The following question is considered: at which thickness of a film with (11-20) faces is a mean nearest-neighbour distance of 2.4295 Å obtained for NiPd (WC type), within 0.0009 Å? It is answered by calculations with PBEsol in VASP 6.6.1. The settings open to calculation are restricted to 5.3, 6.6, 8 and 9.3 Å.

The starting point is 6.6 Å, for which 2.4319 Å is found.

This value is too high. Since a single run does not show in which direction to proceed, a second run is made at 5.3 Å. It gives 2.4297 Å. With this result the target of 2.4295 Å is reached within the tolerance, and the search is ended.